Here is a search problem. Which of these 12 crystals of space group Amm2 has a longitudinal speed of sound of 6.7 km/s to within 0.1 km/s? We answer it with UPET 0.3.1 at the PET-OMAD-S level, one candidate after another. From earlier calculations we already know the mean nearest-neighbour distance of every candidate:

```
candidate,mean nearest-neighbour distance (Å)
Nb6B3C,2.1882
Ca2CdSb,3.0878
RbNbS3,2.5025
TiTaAl4,2.7038
TaNbVN3,2.1426
ZrHf3CN3,2.2496
Ti3Mo3Si4,2.4649
ZrWSi3Ge,2.6977
TaNbV4N6,2.0678
TaNbB2,2.1368
Y3Mg3Ag2Hg,2.8929
PdPtSi,2.4358
```

To choose the next candidate, we use a trend from earlier results for crystals of space group Amm2: where the mean nearest-neighbour distance is larger, the longitudinal speed of sound is mostly lower. As a first try we take Y3Mg3Ag2Hg. The calculated longitudinal speed of sound is 3.6 km/s. This is too low, so a crystal with a smaller mean nearest-neighbour distance is chosen next: ZrHf3CN3, with a mean nearest-neighbour distance of 2.2496 Å. It gives 6.2 km/s. Drawing a straight line through the last two points, we expect the target near a mean nearest-neighbour distance of 2.1259 Å. The closest candidate left is TaNbB2, at 2.1368 Å. Its result is 6.7 km/s. The result is close enough, so the search can stop here with this crystal.